This memo records a search among 12 films with (110) faces for an ionisation energy of 3.664 eV within 0.100 eV, calculating one candidate at a time with PBEsol in GPAW 26.7.0.

Candidate band gaps from earlier calculations are tabulated below.

<table>
<tr><th>candidate</th><th>crystal structure</th><th>film</th><th>band gap (eV)</th></tr>
<tr><td>SiC(110)</td><td>zinc blende</td><td>7.7 Å, H-capped</td><td>1.9</td></tr>
<tr><td>HfTiSe4(110)</td><td>I4_1/amd</td><td>6.2 Å</td><td>0.9</td></tr>
<tr><td>CdSe(110)</td><td>zinc blende</td><td>10.8 Å</td><td>1.2</td></tr>
<tr><td>GeSn(110)</td><td>zinc blende</td><td>10.8 Å, H-capped</td><td>0.5</td></tr>
<tr><td>ZnSe2(110)</td><td>Pa-3</td><td>4.4 Å</td><td>1.0</td></tr>
<tr><td>InAlN2(110)</td><td>P4/mmm</td><td>6.6 Å</td><td>0.2</td></tr>
<tr><td>NaF(110)</td><td>rock salt</td><td>6.6 Å</td><td>4.9</td></tr>
<tr><td>ScPdSb(110)</td><td>half-Heusler</td><td>4.4 Å</td><td>0.5</td></tr>
<tr><td>TaNO(110)</td><td>C2/m</td><td>7.4 Å</td><td>2.4</td></tr>
<tr><td>SnS2(110)</td><td>I-42d</td><td>12.2 Å</td><td>1.5</td></tr>
<tr><td>BeSe(110)</td><td>zinc blende</td><td>5.4 Å</td><td>1.7</td></tr>
<tr><td>LiInSe2(110)</td><td>I-42d</td><td>8.4 Å</td><td>1.8</td></tr>
</table>

The choice of candidate follows a trend seen in earlier results for films with (110) faces. There, a larger band gap mostly comes with a higher ionisation energy. Starting with TaNO(110), the calculated ionisation energy is 6.509 eV. Since the value exceeds the target, GeSn(110) is chosen next for its smaller band gap of 0.5 eV. Result: 4.402 eV. To bring the value down, a crystal with a smaller band gap is taken: InAlN2(110), at 0.2 eV. Its result is 3.733 eV. This crystal meets the target of 3.664 eV within tolerance. The search ends after three runs.